A sequence of runs with PBEsol in the unnamed code is carried out to identify the biaxial strain in the (0001) plane at which the strain normal to the plane of SiGe4SnN8 (R3m) equals -0.200 % within 0.040 %. The settings considered here are restricted to -1, -0.5, +0.5 and +1 %.

At -0.5 %, a value of 0.191 % is obtained. It is known that a crystal that is stretched in a plane usually gets thinner across it. With the current value too high, the calculation was therefore repeated at +0.5 %, which yielded -0.189 %. With this value, the target of -0.200 % is met within the tolerance, so the search was ended after two runs.